We want the pressure at which Mg2SnO4 (spinel) has a band gap of 2.07 eV, with a tolerance of 0.01 eV. Each run is a PBEsol calculation in FLEUR. Only the following settings can be used in a run: 0, 2.5, 5 and 10 GPa.

At 0 GPa, the first run gives 2.00 eV. The result of the first run, made at the edge of the range of settings, was below the target. This leaves settings on one side only. Of these, 5 GPa is run next, with the result 2.14 eV. A linear estimate from the last two runs puts the target near 2.5 GPa. We use the closest available setting, 2.5 GPa. It gives 2.07 eV. The result meets the target of 2.07 eV within the tolerance. The search stops here.

The table below lists all runs described above, in the order in which they were made.

| pressure (GPa) | band gap (eV) |
|---|---|
| 0 | 2.00 |
| 5 | 2.14 |
| 2.5 | 2.07 |